The aim is to find, among 9 crystals that contain aluminium, a crystal with a formation energy of −0.658 eV/atom within 0.020 eV/atom. Candidates are calculated one after another with PET-OMat-S in UPET.

For each candidate, the mean nearest-neighbour distance is already available from earlier calculations.

| candidate | structure | mean nearest-neighbour distance (Å) |
|---|---|---|
| Al2Pt | I4/mmm | 2.579 |
| LiAlTe2 | P3m1 | 2.778 |
| ScAl2GaIn2N6 | Cm | 1.986 |
| Al2GaAsN2 | I-4m2 | 2.042 |
| ScAl2N3 | Cm | 1.928 |
| Al2Ga4As3P3 | Cm | 2.411 |
| Y4AlGaSb6 | Pm | 2.871 |
| AlIn2Sb2P | I-4m2 | 2.664 |
| MnZnAlCu | P4mm | 2.595 |

Earlier results for crystals that contain aluminium show that those with a larger mean nearest-neighbour distance mostly have a higher formation energy. This guides the choice of candidates.

The first candidate is AlIn2Sb2P, and its formation energy comes out as −0.136 eV/atom. Since the value is too high, we turn to Al2GaAsN2, with a smaller mean nearest-neighbour distance of 2.042 Å. The result is −0.539 eV/atom. To bring the value down, the search moves to a smaller mean nearest-neighbour distance. With 1.928 Å, ScAl2N3 is chosen, and it gives −1.486 eV/atom. Next comes ScAl2GaIn2N6, whose mean nearest-neighbour distance of 1.986 Å is closest to the linear estimate of 2.028 Å. Its result is −0.780 eV/atom. No match was found. The expected mean nearest-neighbour distance lies between 1.986 Å and 2.042 Å, based on the results collected and on the rule that steered the search. None of the candidates not yet tried falls inside this interval. The one that came closest was Al2GaAsN2, with −0.539 eV/atom.